Using PBE in CP2K, we work through 11 crystals of space group C2/m, one at a time, in search of a density of states at the Fermi level of 0.18 states/eV per atom within 0.01 states/eV per atom. The table below lists the known mean atomic mass of every candidate.

\begin{tabular}{lr}
\hline
candidate & mean atomic mass (u) \\
\hline
Zn5Ni4Pt & 75.68 \\
Si2C & 22.73 \\
SrHfC4 & 52.36 \\
Mn5Al2Ga3 & 53.78 \\
Nb2S5 & 49.44 \\
CuAgPd2 & 96.06 \\
Cd4Pt3 & 147.84 \\
SrZrC4 & 37.81 \\
Cd4Pd3 & 109.84 \\
ZrTiH4 & 23.85 \\
Cd4Ni3 & 89.39 \\
\hline
\end{tabular}

Among crystals of space group C2/m, a higher mean atomic mass mostly goes with a higher density of states at the Fermi level, according to earlier results. The search uses this to pick the next candidate.

For the first candidate, Cd4Pt3, the calculation yields 0.42 states/eV per atom. Since the result is too high, the next candidate has a lower mean atomic mass. We choose Cd4Ni3 (89.39 u) and obtain 0.63 states/eV per atom. Contrary to the rule of thumb, Cd4Ni3 takes the result further from the target, which shows that the mean atomic mass is not all that counts. We continue with ZrTiH4, whose mean atomic mass is lower at 23.85 u, because the last result is too high. This yields 0.30 states/eV per atom. This is too high, so we turn to a crystal with a lower mean atomic mass: Si2C, with 22.73 u, which gives 0.18 states/eV per atom. The result matches the target within the tolerance, which identifies this crystal as the one sought.